Task: find which of 11 crystals that contain aluminium has a formation energy of −1.271 eV/atom within 0.040 eV/atom, calculating the formation energy with PBEsol in VASP for one candidate at a time.

From earlier calculations, the candidates have the following volumes per atom.

| candidate | structure | volume per atom (Å³) |
|---|---|---|
| YAl4N5 | I4/m | 9.72 |
| Ta5AlC6 | P-3m1 | 10.77 |
| Al4SbAs2P | Pmm2 | 23.73 |
| LaAl2FeO6 | Fm-3m | 10.15 |
| NbAlPC | P3m1 | 15.83 |
| Al2Pt8Te | P4/mmm | 15.89 |
| Sc2Al3Ga | R-3m | 17.47 |
| Al2GaInN4 | P4/mmm | 9.86 |
| Nb2Al3Co3 | P-4m2 | 13.47 |
| Al2Ni | I4_1/amd | 13.90 |
| Al3Ga3As2N4 | Pmm2 | 14.12 |

Guide: for crystals that contain aluminium, earlier results show a higher formation energy mostly where the volume per atom is larger. First: Al2Ni, giving −0.394 eV/atom. Too high, hence YAl4N5, with volume per atom 9.72 Å³, which is smaller. It gives −1.287 eV/atom. So this crystal is the one sought.